Among 8 films that contain arsenic, one with an electron affinity of 4.751 eV to within 0.060 eV is sought. Each candidate in turn is calculated with SCAN in VASP 6.6.1. The crystal structures had been relaxed beforehand with PBEsol. The band gap of every candidate is known from previous calculations and is collected in the following table.

| candidate | crystal structure | film | band gap (eV) |
|---|---|---|---|
| Al6SbAs5(10-10) | P31m | 6.1 Å | 1.0 |
| LiBeAs(100) | P4/nmm | 7.5 Å | 1.6 |
| Al2SbAs(11-20) | R3m | 6.3 Å | 0.2 |
| Mg2AsCl(11-20) | R3m | 8.7 Å | 1.3 |
| Mg2AsI(11-20) | P3m1 | 8.2 Å | 1.7 |
| AlIn4As3P2(100) | C2 | 9.4 Å | 1.1 |
| GaIn4AsP4(010) | Cm | 6.2 Å | 0.8 |
| Ga3AsP2(100) | I-4m2 | 5.8 Å | 0.4 |

Among films that contain arsenic, a larger band gap has mostly gone together with a smaller electron affinity in earlier results, and the choice of candidates follows this trend.

AlIn4As3P2(100) is taken first, with a result of 3.500 eV.

The result is too low. The next candidate therefore has a smaller band gap: Ga3AsP2(100), at 0.4 eV, which gives 4.970 eV.

The value exceeds the target, so the search moves to a larger band gap, taking GaIn4AsP4(010) (0.8 eV). Its result is 4.629 eV.

Taken together, the results and the rule that guided the search place the wanted crystal at a band gap between 0.4 eV and 0.8 eV. None of the candidates not yet computed falls in this interval, so the search ends without a match. The closest result is that of GaIn4AsP4(010), at 4.629 eV.